Question: which of 9 crystals of space group Pmc2_1 has a minimum direct gap of 1.46 eV, within 0.06 eV? The minimum direct gap is calculated with PBEsol in the unnamed code, one candidate at a time.

Table: mean nearest-neighbour distance of the candidates, from earlier calculations.

```
candidate   mean nearest-neighbour distance (Å)
Na2SrCdSb2                                 3.07
MgZnTe2                                    2.67
InAlSb2                                    2.70
SrSc2ZrO6                                  2.10
ZnBeTe2                                    2.48
SrLi2CdSb2                                 2.90
TiWO5                                      1.78
HfWO5                                      1.84
K2SrCdSb2                                  3.16
```

In earlier results for crystals of space group Pmc2_1, mean nearest-neighbour distance and minimum direct gap mostly move in opposite directions, with a larger mean nearest-neighbour distance corresponding to a smaller minimum direct gap. Candidates are chosen accordingly. The first candidate is MgZnTe2. Its minimum direct gap comes out as 1.59 eV. Above target, so the next choice is SrLi2CdSb2, with a larger mean nearest-neighbour distance of 2.90 Å. It yields 0.42 eV. The straight line through the two latest results reaches the target near a mean nearest-neighbour distance of 2.70 Å. The nearest candidate left is InAlSb2, at 2.70 Å, which gives 0.51 eV. Search ended without a match. From the results obtained and the search rule, the wanted crystal should have a mean nearest-neighbour distance between 2.67 Å and 2.70 Å. No untried candidate falls in this interval. Closest result: MgZnTe2, with 1.59 eV.